## Finding the biaxial strain in the (001) plane that gives ZrHf4C5 (I4/mmm) a chosen strain normal to the plane

For ZrHf4C5 (I4/mmm), we look for the biaxial strain in the (001) plane at which the strain normal to the plane equals 0.6 % within 0.1 %. Each run uses PBE in VASP. We can run the calculation only at -1.5, -0.75, +0.75 and +1.5 %.

We start the search at +0.75 %, which gives -0.3 %. The value so far is too low. Since a crystal that is stretched in a plane usually gets thinner across it, the next run moves to -0.75 %, which gives 0.3 %. A straight line through the last two runs reaches the target at about -1.50 %. The nearest available setting is -1.5 %, and it gives 0.6 %. With this value inside the tolerance, the search stops. It takes three runs in all.